The question is which of 14 crystals of space group P3m1 has a maximum zone-centre phonon frequency without LO shift of 518 cm⁻¹, within 20 cm⁻¹. The maximum zone-centre phonon frequency without LO shift is calculated with SevenNet-0 in SevenNet, one candidate at a time. Earlier calculations give the mean nearest-neighbour distance of each candidate, as listed in the table below.

| candidate | mean nearest-neighbour distance (Å) |
|---|---|
| ZrHfTaN3 | 2.24 |
| Zn5HgSe2S4 | 2.39 |
| SrAlGeH | 2.11 |
| AlCuTe2 | 2.58 |
| Ga2CO | 1.97 |
| Ni3PtTe3Se | 2.63 |
| Zn2Cd2SeS3 | 2.44 |
| AlGa2SbAs2 | 2.51 |
| TaVN2 | 2.01 |
| ZnCdSeS | 2.44 |
| Co3Pt2Si3Ge2 | 2.37 |
| GaSbN2 | 2.03 |
| AlCoCu | 2.51 |
| MgZn2CdS4 | 2.40 |

The choice is guided by earlier results for crystals of space group P3m1, in which the maximum zone-centre phonon frequency without LO shift is mostly lower where the mean nearest-neighbour distance is larger.

The calculation for AlCuTe2, taken first, yields 346 cm⁻¹. Since the result is too low, Zn5HgSe2S4 is taken next, with its smaller mean nearest-neighbour distance of 2.39 Å. It gives 289 cm⁻¹. For Zn5HgSe2S4, the result departs from the target despite the rule of thumb. The mean nearest-neighbour distance is evidently not the only factor, and the search proceeds. Since the result is too low, SrAlGeH is taken next, with its smaller mean nearest-neighbour distance of 2.11 Å. It gives 1001 cm⁻¹. A straight line through the last two results puts the target at a mean nearest-neighbour distance of about 2.30 Å. Of the crystals left, ZrHfTaN3 comes nearest, at 2.24 Å, and gives 510 cm⁻¹. The result meets the target of 518 cm⁻¹ within the tolerance, so this is the crystal sought.